Which of 10 crystals of space group R-3c has a volume per atom of 16.4 Å³, within 0.8 Å³? The volume per atom is calculated with PBE in the unnamed code, one candidate at a time.

Known mean atomic mass of the candidates:

| candidate | mean atomic mass (u) |
|---|---|
| InBS3 | 44.4 |
| Pb | 207.2 |
| Mg2H3 | 10.3 |
| PtMo3Ge | 111.1 |
| Be2H3 | 4.2 |
| Zr3S2 | 67.6 |
| Na2H3 | 9.8 |
| Cd2P3 | 63.5 |
| In2P3 | 64.5 |
| Sb3As2 | 103.0 |

Earlier results for crystals of space group R-3c show that a higher mean atomic mass mostly goes with a larger volume per atom. This guides the choice of candidates. The first candidate is Be2H3, with a volume per atom of 6.4 Å³. The value lies below the target, so Zr3S2 is chosen for its higher mean atomic mass, 67.6 u. It yields 19.8 Å³. Drawing a straight line through the two most recent results points to a mean atomic mass of roughly 51.5 u. Among the candidates left, InBS3 lies closest, at 44.4 u, and its calculation returned 16.3 Å³. This meets the target within the tolerance, so the search ends here with this crystal.